**Screening crystals of space group C2 for a target formation energy**

The search covers 11 crystals of space group C2, with a target formation energy of -0.2289 eV/atom and a tolerance of 0.0300 eV/atom. The formation energy of one candidate at a time is calculated with PBEsol in VASP. The mean nearest-neighbour distance of each candidate is known from earlier calculations and is listed below.

| candidate | mean nearest-neighbour distance (Å) |
|---|---|
| MgGa2Se2S2 | 2.35 |
| TiGe2O6 | 1.75 |
| Ga2In4As5N | 2.37 |
| Al3Ga6InSb2P12 | 2.38 |
| Tl2Fe2Ni2Te3S | 2.51 |
| Ta2W2MoN5 | 2.18 |
| Si3Ge5Sn2 | 2.45 |
| Hg6TeSe3S2 | 2.60 |
| ZnSiSbAs | 2.46 |
| AlGaIn2Te2Se2 | 2.68 |
| Ga4Ag2As2SeS3 | 2.38 |

As a guide, earlier data on crystals of space group C2 show that the formation energy is mostly higher for those whose mean nearest-neighbour distance is larger. The first candidate is TiGe2O6, with a calculated formation energy of -2.1508 eV/atom. With the result too low, the search turns to a larger mean nearest-neighbour distance. Tl2Fe2Ni2Te3S, with 2.51 Å, gives -0.1577 eV/atom. Drawing a straight line through the two latest results gives a mean nearest-neighbour distance of roughly 2.48 Å. Among the candidates left, ZnSiSbAs (2.46 Å) is closest and gives -0.0260 eV/atom. The result for ZnSiSbAs moved away from the target, contrary to the working rule, so the mean nearest-neighbour distance does not determine the outcome alone. The search continues. Since the value exceeds the target, a crystal with a smaller mean nearest-neighbour distance is chosen next. This is Al3Ga6InSb2P12, at 2.38 Å, which gives -0.2140 eV/atom. The search ends here, since this crystal meets the target within the tolerance.